For SiO2 (P4_12_12), find the strain along [110] under uniaxial stress at which the density comes to 2.133 g/cm³ within 0.005 g/cm³. Each run is a calculation with PET-OMat-S in UPET. Only the following settings are available: -2, -1, 0, +1 and +2 %.

To begin, 0 % is tried, giving 2.171 g/cm³. Known from physics: stretching a crystal usually lowers its density. With the current value too high, the search moves to +1 % and obtains 2.148 g/cm³. Next comes +2 %, the available setting nearest to +1.7 %, where a straight line through the last two runs reaches the target. It gives 2.124 g/cm³. Conclusion: no setting meets the target. +1 % and +2 % are neighbours, and the target of 2.133 g/cm³ falls between their results without either coming within the tolerance. Closest is +2 % at 2.124 g/cm³, and linear interpolation puts the target near +1.6 %.